Which of 10 crystals that contain silicon has a band gap of 0.891 eV, within 0.200 eV? We calculate the band gap one candidate at a time with r2SCAN in VASP.

For each candidate, the formation energy has already been calculated, and these values are collected in the following table.

| candidate | formation energy (eV/atom) |
|---|---|
| Ti3MoSi4 (Pm) | -0.656 |
| LuTiSi2O7 (C2/c) | -3.272 |
| Ti2Pt2SiGe (R3m) | -1.025 |
| Na2MgSiO4 (C222_1) | -2.710 |
| Sr3SiS (P3m1) | -0.903 |
| HfTiNb2Si4 (R3m) | -0.382 |
| Pt8Si7Ge (Pm) | -0.662 |
| Ta2SiGe3 (C2) | -0.197 |
| Pt6SiGe2 (P-6) | -0.453 |
| MgSiO3 (Imm2) | -2.864 |

Since earlier results for crystals that contain silicon show a higher formation energy mostly accompanying a smaller band gap, the search among them relied on this tendency.

1. The search starts with Pt8Si7Ge, for which the band gap is 0.000 eV.
2. The value falls short of the target, so the next candidate has a lower formation energy. This is Ti2Pt2SiGe, with -1.025 eV/atom, and it gives 1.101 eV.
3. Following a linear estimate of about -0.956 eV/atom for the formation energy, we choose Sr3SiS, the closest remaining candidate at -0.903 eV/atom, and obtain 0.804 eV.

This is the crystal that was sought, and the search ends here.